**Finding the pressure that gives ZrTi4N5 (Immm) the wanted lattice parameter c**

Using tblite with GFN1-xTB, I looked for the pressure at which the lattice parameter c of ZrTi4N5 (Immm) came to 14.668 Å, allowing a deviation of 0.007 Å. Only the settings 0, 1.5, 3 and 6 GPa were available for runs, so I could not check anything in between.

The starting point was 0 GPa, and the run there gave 14.733 Å.

Since pressure usually shortens the lattice parameters and the current value was too high, the next run went to 3 GPa. That run gave 14.666 Å.

With that run inside the tolerance, the search was complete after two runs.

If one interpolates between the runs, 14.668 Å exactly would fall at about 2.91 GPa.